The task is to find the pressure at which Zr2HfSiO8 (I-4) has a lattice parameter c of 10.522 Å, within 0.020 Å. The calculations are carried out with PBE in VASP 6.6.1. Calculations can only be run at the following settings: 0, 5, 10, 15 and 20 GPa.

The first calculation is made at 10 GPa and gives 10.321 Å.

The value so far is too low. Since pressure usually shortens the lattice parameters, the next setting should be 5 GPa, which gives 10.413 Å.

A straight line through the last two runs reaches the target at about −0.9 GPa. The nearest available setting is 0 GPa, which gives 10.518 Å.

That is within the tolerance, so the search finishes after three runs.